## Matching a target band gap within a set of crystals of space group Cc

To find a crystal with a band gap of 1.50 eV (tolerance 0.10 eV) among 14 crystals of space group Cc, we calculated candidates individually with PBE in GPAW. The crystal structures used here had previously been relaxed with PBEsol. Each candidate's mean atomic mass, known in advance, appears in the table below.

| candidate | mean atomic mass (u) |
|---|---|
| AlGaInN3 | 42.26 |
| AlAgSeS | 61.47 |
| Ga2S3 | 47.13 |
| Si2CSO | 23.25 |
| Ga3Sb2N | 77.78 |
| Li3TaTe2Se2 | 76.86 |
| BiSbSe3 | 113.53 |
| MgSiS3 | 29.71 |
| Nb4AsP3 | 67.43 |
| ZnBeCdTe3 | 94.93 |
| Mg2In4SbAs | 88.07 |
| InAuS3 | 81.59 |
| ZnP2O6 | 24.81 |
| ScAgSeS | 65.96 |

Guided by earlier results for crystals of space group Cc, candidates were chosen on the basis that a higher mean atomic mass mostly goes with a smaller band gap among them.

For Mg2In4SbAs, the first candidate, the calculated band gap is 0.00 eV. Next, AlAgSeS was chosen for its lower mean atomic mass of 61.47 u, since the previous value was too low. It yields 1.52 eV. Since its value matches the target of 1.50 eV within the tolerance, this crystal is the one that was looked for.